The aim is a crystal with an elastic constant C12 of 107.52 GPa, within 3.00 GPa, chosen from 14 crystals of space group P-3m1. Candidates are calculated one by one with MACE-MPA-0+D3(BJ) in MACE 0.3.16.

For each candidate the formation energy is already available from earlier calculations. I list them here.

```
candidate	formation energy (eV/atom)
Zr2SeS3	-1.5651
BaSr2Ti3O9	-3.3609
BaHfP2O8	-3.0940
SrCa2Te3	-1.7197
Mg2Al2Te2S3	-1.0491
BaHfSb2O8	-2.2350
Al2GaInO6	-2.5487
LaSc2N3	-1.7853
ZrTi2S6	-1.4462
GeSn4Se10	-0.3623
BaHfAs2O8	-2.3916
SrCa2Se3	-2.1296
Bi4P2Se3	-0.1937
GaInSe2	-0.5327
```

I rely on a pattern seen earlier for crystals of space group P-3m1: those with a higher formation energy mostly show a lower elastic constant C12.

1. Starting with Zr2SeS3, I get 27.20 GPa.
2. Too low, then. I move to BaSr2Ti3O9, whose formation energy is lower at -3.3609 eV/atom, and get 106.25 GPa.

This is close enough to the target of 107.52 GPa, so I stop here with this crystal after two runs.